Band gap of crystals of space group Cm: search for a target value

To find which of 8 crystals of space group Cm has a band gap of 2.0 eV within 0.1 eV, candidates are calculated singly with G0W0@r2SCAN in VASP 6.6.1. The crystal structures were relaxed beforehand with HSE06. The mean atomic mass is already known for each candidate:

```
candidate      mean atomic mass (u)
Ga2B3N5                        24.2
Mg2TeS                         52.1
Li3AlGa2O6                     23.6
B2SbAs                         54.6
Ta3NbO10                       56.8
Al3Ga3Sb2As3P                  65.8
Cd4SeS3                        78.1
Cd4Te2SeS                     102.0
```

Earlier results for crystals of space group Cm show that those with a higher mean atomic mass mostly have a smaller band gap. This trend guided the choice of candidates. The first candidate is Cd4Te2SeS, with a band gap of 1.4 eV. The result falls short of the target. Cd4SeS3, whose mean atomic mass is lower at 78.1 u, follows and gives 2.0 eV. This is the crystal sought. The search took two runs.